**Finding the biaxial strain in the (0001) plane that gives Al5GaAs3P3 (P3m1) a chosen in-plane stress**

Our task is to find the biaxial strain in the (0001) plane at which Al5GaAs3P3 (P3m1) has an in-plane stress of -3.23 GPa, within 0.30 GPa. Calculations with GFN1-xTB, run in tblite, will answer it. The choice is restricted to -2, -1, +1 and +2 %, since these are the only settings at which a run can be made.

Starting at +1 %, we find 1.37 GPa.

So far the value is too high. Physics gives a clear hint here: more stretching needs more tensile stress. Following that hint, we move to -1 % and obtain -1.51 GPa.

A linear estimate from the last two runs puts the target near -2.2 %. The nearest setting we can use is -2 %, and it gives -3.14 GPa.

The search is finished, since this value is close enough to -3.23 GPa. It took three runs.